## A target effective electron mass among crystals of three elements

Which of 14 crystals of three elements comes to an effective electron mass of 0.535 mₑ, within 0.020 mₑ, is found by calculating the candidates one after another with vdW-DF-C09 in SIESTA 5.4.2. Here is the band gap for each candidate, as found in earlier calculations.

| candidate | band gap (eV) |
|---|---|
| BaTiO3 (Amm2) | 2.0 |
| SrTiO3 (cubic perovskite) | 1.8 |
| PSeS (C2/m) | 0.4 |
| Si2CO6 (C2) | 6.1 |
| ScAlN2 (P4/mmm) | 0.6 |
| BaTiO3 (cubic perovskite) | 1.8 |
| KZnF3 (cubic perovskite) | 4.1 |
| Cs2HgSe (Heusler) | 1.8 |
| Zn2AsI (R3m) | 0.5 |
| HfPtS4 (P2/m) | 0.6 |
| HfGe5N8 (Pm) | 1.4 |
| TiGe2O6 (C2/c) | 3.0 |
| LiBiS2 (Amm2) | 0.6 |
| SnSiO4 (Pmn2_1) | 1.6 |

For crystals of three elements, earlier results suggest a useful rule: where the band gap is larger, the effective electron mass is mostly larger too. This helps decide which candidate to try. We start with ScAlN2. Its effective electron mass is 0.216 mₑ. The result is below the target. Turning to a crystal with a larger band gap, we pick BaTiO3 (Amm2) (2.0 eV) and get 0.653 mₑ. Joining the last two results with a straight line points to a band gap near 1.6 eV. The closest remaining candidate is SnSiO4, at 1.6 eV, which yields 0.281 mₑ. The last result lies below the target, which calls for a larger band gap. The candidate SrTiO3, at 1.8 eV, yields 0.536 mₑ. The target of 0.535 mₑ has now been reached closely enough, and this crystal ends the search after four runs.